The bulk modulus of crystals that contain chlorine: finding a suitable crystal

Among 10 crystals that contain chlorine, we seek one whose bulk modulus is 13.0 GPa, to within 1.0 GPa. Each candidate is calculated in turn with rev-vdW-DF2, using Quantum ESPRESSO. Earlier calculations provide the mean nearest-neighbour distance for every candidate. These values are collected below.

```
candidate  structure  mean nearest-neighbour distance (Å)
AuCl        P4_2/ncm                                2.353
BeCl2           Ibam                                2.036
PCl3            P6_3                                2.089
CdCl2           R-3m                                2.660
InCl            Cmcm                                2.877
ScAlCl6           R3                                2.363
HgCl          I4/mmm                                2.463
LaTeCl        P6_3mc                                3.017
BeCl2      CdI2 type                                2.257
SnCl4          P-43m                                2.322
```

Earlier results for crystals that contain chlorine show that those with a larger mean nearest-neighbour distance mostly have a higher bulk modulus as well. This guides the choice of the next candidate.

For HgCl, the first candidate, the bulk modulus is found to be 21.3 GPa.

Since the value is too high, the next candidate should have a smaller mean nearest-neighbour distance. We choose BeCl2 (CdI2 type) (2.257 Å), which gives 35.3 GPa.

The result for BeCl2 (CdI2 type) does not follow the expected tendency, moving away from the target. We conclude that the mean nearest-neighbour distance is not all that counts and carry on. As the result is too high, we proceed to BeCl2 (Ibam), whose mean nearest-neighbour distance of 2.036 Å is smaller. The calculation gives 13.2 GPa.

This crystal is therefore the one sought, and the search ends here.